## Finding the thickness of a film with (0001) faces that gives Ga2O3 (R-3c) a chosen band gap

At which thickness of a film with (0001) faces does the band gap of Ga2O3 (R-3c) come to 2.78 eV, within 0.01 eV? This is answered with PBE in CP2K. All structures had first been relaxed with PBEsol. Values can be obtained at 6.7, 9, 11.2 and 13.4 Å, but not in between.

The first run, at 6.7 Å, gives 3.12 eV. Too high a result at the end of the range leaves only one direction open. The first run gave such a result. The next run therefore uses 11.2 Å. It yields 2.81 eV. This is closer, but still short of the target. The next run goes on to 13.4 Å. It gives 2.79 eV. This is within the tolerance. The search ends here.